At which shear strain between [010] and [100] does the mean nearest-neighbour distance of Co2NiRuSi8 (Pmmm) reach 2.3090 Å, within 0.0004 Å? Calculations with PBEsol in the unnamed code answer this. Runs can only be done at 0, +1.2, +2.4 and +3.6 %. Nothing in between is available.

We start at 0 % and obtain 2.3145 Å. With the first run at an extreme setting giving too high a value, there was only one way to go, and +1.2 % was run next, giving 2.3123 Å.

Right direction, but too short a step. The run at +2.4 %, further on, yields 2.3092 Å. That is close enough to the target of 2.3090 Å, so the search stops here after three runs.